Which of 10 crystals with the rock-salt structure has a lattice parameter a of 4.290 Å, to within 0.070 Å? Candidates are calculated one after another with PBEsol in the unnamed plane-wave code. The mean atomic mass of each candidate is already known and is listed below.

| candidate | mean atomic mass (u) |
|---|---|
| NaBr | 51.45 |
| TiC | 29.94 |
| ZrN | 52.62 |
| LiBr | 43.42 |
| SnAs | 96.82 |
| GaTe | 98.66 |
| LuS | 103.52 |
| YbTe | 150.32 |
| NiH | 29.85 |
| InAs | 94.87 |

For crystals with the rock-salt structure, previous results show a tendency for the lattice parameter a to be larger where the mean atomic mass is higher. This is used to guide the search.

1. The first candidate is SnAs, whose lattice parameter a comes out as 5.712 Å.
2. Too high, so NiH is tried next, with a lower mean atomic mass of 29.85 u. Its result is 3.670 Å.
3. The straight line defined by the last two results meets the target at a mean atomic mass of approximately 50.18 u. The next calculation is therefore for NaBr, whose mean atomic mass of 51.45 u is the closest available, and it gives 5.927 Å.
4. A linear estimate from the two most recent results places the target near a mean atomic mass of 35.78 u. The closest remaining candidate is TiC (29.94 u), which yields 4.293 Å.

This crystal therefore meets the target of 4.290 Å within the tolerance and is the one sought.